At what strain along [100] under uniaxial stress does the mean nearest-neighbour distance of Si3Ge (Fmm2) reach 2.374 Å, to within 0.001 Å? We answer this with PBEsol calculations in Quantum ESPRESSO 7.5. Calculations are available only at -1, 0, +1 and +2 %, so the answer has to be one of these settings.

The search opens with a run at +1 %, which gives 2.367 Å. Because stretching a crystal usually moves its atoms apart and the current value is too low, the search moves to +2 %. The result there is 2.374 Å. This is within the tolerance, so the search ends here.